At what pressure does the electronic permittivity of K2TaNbO6 (Fm-3m) come to 5.80 (within 0.01)? To find out, we ran LDA calculations in Quantum ESPRESSO 7.5. Only a fixed set of settings is available for runs, namely 0, 2.5, 5 and 7.5 GPa.

We start at 5 GPa and get 5.83. The value is too high, but one run does not show the direction. We try 7.5 GPa next and get 5.81. With that, the result is inside the tolerance and no further runs are needed.